We searched for the pressure that brought the minimum direct gap of ZrHf3O8 (Cmmm) to 3.68 eV, to within 0.01 eV, using optB88-vdW calculations in CP2K. Only a fixed set of settings was available for the simulations: 0, 5, 10 and 15 GPa.

Starting at 0 GPa, the calculation returned 3.53 eV. The first run had used the setting at one end of the range, and its value came out too low. That left only settings on one side, so the next run used 5 GPa, which gave 3.59 eV. The change was in the right direction but too small, so 15 GPa was tried next and gave 3.69 eV. That was close enough to 3.68 eV, and the search ended after three runs. Interpolated from the runs, the setting for exactly 3.68 eV came out at about 14.00 GPa.

The table that follows records all the runs in the order they took place.

| pressure (GPa) | minimum direct gap (eV) |
|---|---|
| 0 | 3.53 |
| 5 | 3.59 |
| 15 | 3.69 |